Worked exercise: using PET-OMat-S in UPET, determine the biaxial strain in the (001) plane for which the density of Al5SbAs3P (Imm2) equals 3.536 g/cm³ to within 0.009 g/cm³. Only the settings -1.2, 0, +1.2 and +2.4 % can be computed. Intermediate values are not available.

The first run, at 0 %, gives 3.516 g/cm³. It is known that stretching a crystal usually lowers its density. With the present result too low, that points us towards -1.2 %, and the calculation there gives 3.561 g/cm³. The search therefore ends without a setting that satisfies the tolerance. Settings -1.2 % and 0 % are neighbours and their results bracket 3.536 g/cm³, yet both miss it by too much. The best we can offer is 0 %, with 3.516 g/cm³, and a linear estimate puts the target at about -0.5 %.